The search looked for an elastic constant C44 of 29 GPa, within 5 GPa, among 11 crystals of space group P-6m2. Each candidate was calculated in turn in the unnamed plane-wave code at the r2SCAN level. The volume per atom of each candidate, known from earlier calculations, was as follows.

```
candidate	volume per atom (Å³)
RbPb2AsBr2	33.739
AlGaIn2S6	20.903
Mo2SbAs	17.836
TiCo6Mo	11.134
RbSn2AsBr2	32.379
Cu3Ag3Sn2	16.566
RbGe2AsBr2	28.323
TiTaN2	10.066
SiSn	27.148
Ta4NbC5	11.518
ZrNb3N4	10.958
```

Among crystals of space group P-6m2, a larger volume per atom had mostly gone with a lower elastic constant C44 in earlier results. The choice was guided by this. The first candidate was AlGaIn2S6, whose elastic constant C44 came out as 44 GPa. The value lay above the target, so SiSn, with a larger volume per atom (27.148 Å³), followed. It gave 31 GPa. This was the crystal sought, and the search ended after two runs.